Screening crystals that contain zirconium by their longitudinal speed of sound

We wish to identify which of 12 crystals that contain zirconium comes within 0.1 km/s of a longitudinal speed of sound of 6.5 km/s. Each candidate is calculated separately in UPET with PET-OMat-S. The table below gives the mean atomic mass of each candidate, which is known in advance.

| candidate | mean atomic mass (u) |
|---|---|
| ZrCo2Si2 (I4/mmm) | 53 |
| ZrSi5Ge4C2 (Cm) | 46 |
| ZrHfAlAsTe2 (P-4m2) | 104 |
| Zr3CN2 (P2_1/m) | 52 |
| Zr2CrSi6 (C222) | 45 |
| BaZrAl2O6 (P4/mmm) | 38 |
| ZrTaNb4N6 (C2/m) | 61 |
| Zr2Nb2CrC5 (R-3m) | 48 |
| Zr2TiTaN4 (P4/mmm) | 58 |
| ZrTa2N3 (P-6m2) | 83 |
| ZrTiSiGe (Pmmm) | 60 |
| Zr2BC (P-3m1) | 51 |

To choose among the candidates, we can draw on earlier results for crystals that contain zirconium. In these, crystals with a higher mean atomic mass mostly have a lower longitudinal speed of sound. To begin with, we calculate Zr2BC and find a longitudinal speed of sound of 7.4 km/s. The result lies above the target. We therefore turn to ZrTaNb4N6, which has a higher mean atomic mass of 61 u, and obtain 6.8 km/s. The result exceeds the target. Following the rule of thumb, we move to a higher mean atomic mass and calculate ZrTa2N3, whose mean atomic mass is 83 u. The result is 6.1 km/s. At this point the search has no crystal to propose. With 6.5 km/s as the goal, the results so far and the rule we followed indicate a mean atomic mass between 61 u and 83 u for the wanted crystal. None of the remaining candidates has a value in that range. For reference, the closest result was that of ZrTaNb4N6, at 6.8 km/s.